Mean nearest-neighbour distance of Cr3B4 (Immm) as a function of biaxial strain in the (100) plane

The question addressed here is at which biaxial strain in the (100) plane the mean nearest-neighbour distance of Cr3B4 (Immm) comes to 1.930 Å, allowing a deviation of 0.003 Å. Calculations with PET-MAD-S 1.6, run in UPET, are used to answer it. Runs can be carried out at 0, +1.5, +3 and +4.5 % and at no other settings.

At 0 %, the starting point, the calculation yields 1.915 Å. The value so far was too low, and since stretching a crystal usually moves its atoms apart, the search moved to +1.5 %, which gave 1.932 Å. As this lies within the tolerance of the target, the search ended at this point. An interpolation between the runs places the setting for exactly 1.930 Å at about +1.32 %.